# Candidates from crystals of space group R-3m for a required volume per atom

Aim: among 9 crystals of space group R-3m, find one with a volume per atom of 13.2 Å³ (tolerance 0.7 Å³). Each candidate is calculated in turn with revPBE+D3(BJ), using Quantum ESPRESSO.

Each candidate's mean atomic mass, known beforehand, is listed below.

| candidate | mean atomic mass (u) |
|---|---|
| Sb | 122 |
| MgZnO2 | 30 |
| AlAuO2 | 64 |
| InAgO2 | 64 |
| Bi2Se3 | 131 |
| TlAuO2 | 108 |
| NaTlO2 | 65 |
| Bi2Te3 | 160 |
| InCuO2 | 53 |

For crystals of space group R-3m, a higher mean atomic mass has mostly gone with a larger volume per atom in earlier results. This guides the choice here.

1. Started with TlAuO2. Its volume per atom comes out at 14.6 Å³.
2. Too high, so next a crystal with a lower mean atomic mass: NaTlO2 (mean atomic mass 65 u), which gives 13.6 Å³.

This crystal meets the target of 13.2 Å³. Search ended after two runs.